Search over share of B replaced by Al for a target longitudinal speed of sound of BP (zinc blende)

We search for the share of B replaced by Al that brings the longitudinal speed of sound of BP (zinc blende) to 7.9 km/s ± 0.2 km/s, using PBEsol in Quantum ESPRESSO 7.5. The accessible settings are limited to 0, 33.3, 66.7 and 100 %.

The search begins at 66.7 %, with a result of 8.6 km/s. With the value too high and only one point so far, the next calculation is placed at 0 %, which yields 11.3 km/s. The step went the wrong way, so we try the other side, at 100 %, and obtain 7.9 km/s. This meets the target within the tolerance, which ends the search.

Below is a list of all runs, from first to last.

\begin{tabular}{lr}
\hline
share replaced (\%) & longitudinal speed of sound (km/s) \\
\hline
66.7 & 8.6 \\
0 & 11.3 \\
100 & 7.9 \\
\hline
\end{tabular}